For Co3Pd (Imm2) we search for the biaxial strain in the (010) plane that gives a mean nearest-neighbour distance of 2.4684 Å within 0.0020 Å. Each run is a PBEsol calculation in VASP 6.6.1. Only -3.6, -2.4, -1.2 and 0 % are available as settings for a run.

A first calculation at 0 % yields 2.4817 Å. Our last value was too high, and since stretching a crystal usually moves its atoms apart, we know where to look next. The run at -1.2 % gives 2.4777 Å. Fitting a straight line to the last two runs gives an estimate of about -4.0 %. We take -3.6 %, as close as we can get, and obtain 2.4476 Å. Drawing a straight line through the last two points puts the target near -1.9 %. So we go to -2.4 %, which gives 2.4691 Å. The result lies within the tolerance, and we stop the search at this point.

To keep the record complete, every run described above appears in the table below, earliest first.

| strain (%) | mean nearest-neighbour distance (Å) |
|---|---|
| 0 | 2.4817 |
| -1.2 | 2.4777 |
| -3.6 | 2.4476 |
| -2.4 | 2.4691 |